**Finding the thickness of a film with (110) faces at which GaSb (zinc blende) reaches a target ionisation energy**

At which thickness of a film with (110) faces does the ionisation energy of GaSb (zinc blende) come to 4.71 eV, within 0.01 eV? This was determined from HSE06@PBE calculations in GPAW. Structural relaxation had been carried out beforehand with PBEsol. Only the settings 4.3, 8.6, 13 and 17.3 Å are accessible in the present set of runs.

Our initial setting of 4.3 Å gives 5.11 eV.

8.6 Å was tried next, because the first run, made at the end of the range of settings, gave a value that was too high and left candidates on one side only. It gave 4.77 eV.

That step was correct in direction but too short. At 13 Å, further on, the result is 4.73 eV.

Moving further in the same direction, to 17.3 Å, yields 4.71 eV.

Since this result is within the tolerance, no further runs were needed. In total, the search took four runs.